The aim of this part of the work was to locate the thickness of a film with (010) faces for which the surface energy of WP2 (Cmc2_1) equals 1.374 J/m² within a tolerance of 0.003 J/m². The calculations were carried out with PET-MAD-S 1.6 in UPET 0.3.1. Since runs are possible only at 5.6, 11.2, 16.8 and 22.4 Å, the answer is restricted to these values.

The search started from 11.2 Å, which gives a value of 1.368 J/m².

This value is too low, and since a single run does not show in which direction to proceed, a second calculation was performed at 16.8 Å, giving 1.375 J/m². This value lies within the tolerance, so the search was complete after two runs.